The question: at which pressure does the lattice parameter a of ZnGe4S5 (I4/mmm) reach 3.717 Å, within 0.005 Å? We answer it with WC calculations in SIESTA. The setting is limited to a fixed set. It can take 0, 2, 4 and 6 GPa, and nothing in between.

First run: 0 GPa. Result: 3.784 Å. The current result is too high. We know that pressure usually shortens the lattice parameters. So we move to 2 GPa. The result there is 3.749 Å. The last two runs define a straight line. It meets the target at roughly 3.8 GPa. At 4 GPa, the nearest setting, we get 3.718 Å. The tolerance is met, and no further run is needed.